# Which strain along [0001] under uniaxial stress gives Al5Cu (P-3m1) the wanted volume per atom

The question for Al5Cu (P-3m1) is which strain along [0001] under uniaxial stress gives a volume per atom of 15.741 Å³ within 0.020 Å³. Runs with EAM in LAMMPS 22 Jul 2025 settle it. Only the settings -4.5, -3, -1.5 and 0 % can be computed, and the search is restricted to them.

Starting from 0 %, the calculation returns 16.067 Å³.

The value so far is too high. Since stretching a crystal usually gives it more volume, the next run moves to -3 %. It gives 15.835 Å³.

A straight line through the last two runs reaches the target at about -4.2 %. The nearest available setting is -4.5 %, which gives 15.727 Å³.

This is within the tolerance, so the search stops here.